The question is which of 10 crystals of four elements has a density of 6.32 g/cm³, within 0.30 g/cm³. We calculate the density for one candidate at a time, with SevenNet-l3i5 in SevenNet. For every candidate, the mean atomic mass is known beforehand. It is given in the following table.

| candidate | mean atomic mass (u) |
|---|---|
| TiAlPtW (P4mm) | 113 |
| Bi2SeCl2O (P-4m2) | 97 |
| Hf2SiSnO8 (I-4m2) | 53 |
| Na2GaCoO4 (C2/m) | 30 |
| ZnCdHgTe3 (Imm2) | 127 |
| Mg4SiSnO8 (P3m1) | 27 |
| CoNi2TeO6 (R3) | 40 |
| Mg2SiSnN4 (I-4) | 31 |
| AlCoNiRe (P4mm) | 83 |
| Rb6ScAlO6 (Cm) | 49 |

Previous results for crystals of four elements suggest a rule we can use here: a higher mean atomic mass mostly comes with a higher density. We pick candidates accordingly.

1. The first candidate is TiAlPtW. Its density comes out as 12.21 g/cm³.
2. We are above the target and go to a lower mean atomic mass: the calculation for CoNi2TeO6, with a mean atomic mass of 40 u, yields 6.13 g/cm³.

This crystal is therefore the one we were looking for, and the search ends after two runs.